Calculations with VASP, using PBE, are employed to determine the strain along [110] under uniaxial stress at which the volume per atom of SiC (zinc blende) equals 10.60 Å³ to within 0.02 Å³. Calculations are, however, available only at -3, -1.5, 0, +1.5 and +3 %, so the answer must be drawn from these settings alone.

We begin at 0 %, which gives 10.50 Å³.

+3 % is the setting taken next. The reasoning is straightforward: the value is at present too low, and stretching a crystal usually gives it more volume. At +3 % the calculation gives 10.72 Å³.

A linear estimate from the last two points places the target near +1.4 %, so the next run is at +1.5 %, the closest setting available. It gives 10.61 Å³.

This agrees with the target of 10.60 Å³ to within the tolerance, and the search ends after three runs.